Choice of biaxial strain in the (010) plane for a target minimum optical phonon frequency in MgW (Cmmm)

This entry determines, by PBEsol calculations in the unnamed code, the biaxial strain in the (010) plane at which MgW (Cmmm) attains a minimum optical phonon frequency of 99.2 cm⁻¹ within 0.7 cm⁻¹. For this question I am restricted to runs at -3, -2, -1 and 0 %.

The first run, at 0 %, gives 112.9 cm⁻¹. The first run used a setting at one end of the available range, and its result was too high. Only the settings on one side of it are left, so I run -2 % next. It gives 105.1 cm⁻¹.

From the last two runs, a straight line points to about -3.5 %. At -3 %, the nearest available setting, the result is 99.5 cm⁻¹. This result lies close enough to 99.2 cm⁻¹, and the search ends after three runs.